## Finding the pressure at which TaN (rock salt) has a desired Fermi velocity

Using VASP with LAK, we searched for the pressure that brought the Fermi velocity of TaN (rock salt) to 10.21 ×10⁵ m/s, within a tolerance of 0.01 ×10⁵ m/s. Only the settings 0, 2.5, 5 and 7.5 GPa were available for the calculations.

We started at 0 GPa and obtained 9.98 ×10⁵ m/s. Since the opening run at an outermost setting fell short of the target, the search continued on the one remaining side, with 2.5 GPa, which yielded 10.06 ×10⁵ m/s. A linear estimate based on the last two runs gave about 7.2 GPa, and the next calculation was made at the nearest setting, 7.5 GPa. It gave 10.21 ×10⁵ m/s. The target of 10.21 ×10⁵ m/s was thus met within the tolerance, and no further runs were made.